Which of these 11 crystals of space group R-3m that contain ruthenium has a mean nearest-neighbour distance of 2.5662 Å, to within 0.0100 Å? To find out, we calculate the mean nearest-neighbour distance for one candidate at a time, using PET-OMat-S in UPET. The table below lists the mean atomic mass of each candidate, which is already known:

| candidate | mean atomic mass (u) |
|---|---|
| Ru6SiGe | 88.39 |
| Ru | 101.07 |
| Ni2PtRu | 103.38 |
| Al3Ru | 45.50 |
| Al4CoNiRu2 | 53.46 |
| CoRuMo4 | 90.63 |
| Al4NiRu | 44.62 |
| Ta3Nb2Ru3 | 128.98 |
| Ru3W2 | 134.18 |
| TaRu3 | 121.04 |
| Cu3Ru | 72.93 |

Earlier calculations on crystals of space group R-3m that contain ruthenium show a trend that guides our choice: crystals of this kind with a higher mean atomic mass mostly have a larger mean nearest-neighbour distance.

1. First we take Al4CoNiRu2, for which the mean nearest-neighbour distance is 2.5246 Å.
2. Too low. So the next pick has a higher mean atomic mass. Cu3Ru, with 72.93 u, gives 2.5684 Å.

We can stop here: this crystal meets the target of 2.5662 Å.